The task is to identify, among 10 crystals of three elements, one with a maximum zone-centre phonon frequency without LO shift of 181 cm⁻¹ within 20 cm⁻¹. Calculations with AM05 in SIESTA 5.4.2 are carried out for one candidate at a time. The mean atomic mass of each candidate is already known and is listed in the following table.

| candidate | structure | mean atomic mass (u) |
|---|---|---|
| Ga2CdO4 | I-4 | 45 |
| TiPtGe | half-Heusler | 105 |
| KMgAs | P4/nmm | 46 |
| ZnAl4Cu | I422 | 39 |
| Pb3Te2Se | P-3m1 | 159 |
| CsSe3Cl | R3m | 81 |
| ZnSnN2 | R3m | 53 |
| TaNbC2 | P4/mmm | 74 |
| YTlAu2 | Heusler | 172 |
| ZnCdTe2 | P-4m2 | 108 |

The choice among the candidates draws on earlier results for crystals of three elements, in which those with a higher mean atomic mass mostly have a lower maximum zone-centre phonon frequency without LO shift.

The first candidate is TiPtGe, whose maximum zone-centre phonon frequency without LO shift comes out as 243 cm⁻¹. Since the value exceeds the target, the next candidate was chosen with a higher mean atomic mass. This is ZnCdTe2, at 108 u, and the result was 176 cm⁻¹. This identifies the crystal sought, and no further candidates need to be examined.